This search looks for a crystal with a density of 10.5 g/cm³, within 0.4 g/cm³, among 11 crystals of space group C2/m. The density is calculated with SevenNet-0 in SevenNet 0.13.0, one candidate at a time. For all candidates, the mean atomic mass is known in advance. It is listed in the following table.

| candidate | mean atomic mass (u) |
|---|---|
| TiO2 | 26.62 |
| Hf2TaNbRe2 | 167.21 |
| CoW7 | 168.23 |
| W3MoSi8 | 72.68 |
| Sn6SeS5 | 79.29 |
| Hf4CN3 | 96.00 |
| Ti5Cr2N7 | 31.53 |
| Ba2Cu3AgO4 | 63.72 |
| Fe4Ni3Pt | 74.32 |
| Sc6InBiN8 | 44.10 |
| Ti2Ta2NbC5 | 61.06 |

Earlier results for crystals of space group C2/m show that those with a higher mean atomic mass mostly have a higher density. This guides the choice of candidates.

The search starts with Sc6InBiN8. The result is 6.0 g/cm³. The value falls short of the target. A crystal with a higher mean atomic mass is chosen next: Hf4CN3, at 96.00 u. It gives 13.4 g/cm³. Fitting a straight line to the last two results gives a mean atomic mass of about 75.66 u. Of the candidates left, Fe4Ni3Pt is closest, with 74.32 u. It yields 10.5 g/cm³. The sought crystal has been found. No further candidates are checked.